I had 12 crystals that contain tin and wanted one with a bulk modulus of 90 GPa, give or take 4 GPa. Using MACE-MPA-0 in MACE, I calculated the bulk modulus for one candidate after another. The table below lists the volume per atom for every candidate, taken from earlier calculations.

```
candidate    structure  volume per atom (Å³)
NiCu5Sn2          Pmm2                14.115
Ba3Ta2SnO9       P-3m1                16.081
BaSr2Sn3O9        Cmmm                14.128
RbSn2As3O12        R-3                15.460
Nb6AlSnC2        Fm-3m                15.609
ZrSiSnC         Pmn2_1                16.797
BaTi2SnO6         Pmm2                15.247
Hf2Sn2SeS7          P1                21.058
Zn2SnO4         spinel                11.966
HfSnSe2S2           P1                22.511
SnPb2TeSe2        Immm                31.087
Ba3ZrSn2O9        Cmmm                14.919
```

In earlier results for crystals that contain tin, a larger volume per atom is mostly paired with a lower bulk modulus. I used that pattern to decide which candidate to try.

1. I began with Nb6AlSnC2 and got 180 GPa.
2. That is too high, so next comes a crystal with a larger volume per atom: HfSnSe2S2, with 22.511 Å³. It gives 49 GPa.
3. A linear estimate points to a volume per atom of roughly 20.351 Å³. Among the remaining crystals, Hf2Sn2SeS7 is closest at 21.058 Å³, and its result is 68 GPa.
4. Falling short of the target, I turned to a crystal with a smaller volume per atom, ZrSiSnC at 16.797 Å³. It gives 88 GPa.

This is the crystal I was looking for, and the search ends after four runs.